Screening point defects in crystals that contain nitrogen by change in volume per atom

This report follows a search among 11 point defects in crystals that contain nitrogen. The target is a change in volume per atom of 1.219 % within 0.200 %, and we calculate each candidate with MACE-MPA-0 in MACE 0.3.16.

The table shows the distance to the site's neighbours of every candidate, taken from earlier calculations.

| candidate | crystal structure | defect | mean distance to neighbours (Å) |
|---|---|---|---|
| Sc2Al2InN5 | R-3m | Zn-doped, cell of 40 atoms | 2.214 |
| Ga6PN5 | P3m1 | C-doped, cell of 36 atoms | 1.969 |
| Zr3Si3N8 | R3 | Ge-doped, cell of 28 atoms | 2.433 |
| Li4HN | I4_1/a | O-doped, cell of 60 atoms | 2.077 |
| Hf4CN2 | I-4m2 | B-doped, cell of 35 atoms | 2.327 |
| NaPN2 | I-42d | Sb-doped, cell of 32 atoms | 1.981 |
| Ga3AlN4 | P3m1 | Ge-doped, cell of 32 atoms | 2.261 |
| Hf3InN4 | Pm-3m | P-doped, cell of 32 atoms | 2.439 |
| TiTaNbN3 | P-6m2 | 16.7% Bi | 2.377 |
| Al2GaInN4 | P-42m | C-doped, cell of 32 atoms | 2.008 |
| Sc3AlN4 | R-3m | 25% S | 2.558 |

Among point defects in crystals that contain nitrogen, a larger distance to the site's neighbours mostly goes with a larger change in volume per atom, according to earlier results. The search uses this to pick candidates. First we calculate O-doped Li4HN and obtain -0.482 %. We are below the target and move to a larger distance to the site's neighbours: Zn-doped Sc2Al2InN5, at 2.214 Å, yields 1.134 %. This is the crystal in question, and the search ends after two runs.